Let's find, for AlGaCu2O4 (P-3m1), the biaxial strain in the (10-10) plane at which the volume per atom is 10.51 Å³, allowing 0.02 Å³ either way. The calculations are done with PBE in VASP 6.6.1. Here the choice is fixed in advance: a run is possible at -2.4, -1.6, -0.8 and 0 % and at no other setting.

First we try 0 %, which gives 10.84 Å³. With the value too high, and given that stretching a crystal usually gives it more volume, the next setting to try is −1.6 %. It gives 10.61 Å³.

Put a straight line through the last two results and it crosses the target around −2.30 %. The closest setting on offer is −2.4 %, which gives 10.51 Å³. That is within the tolerance, so we stop.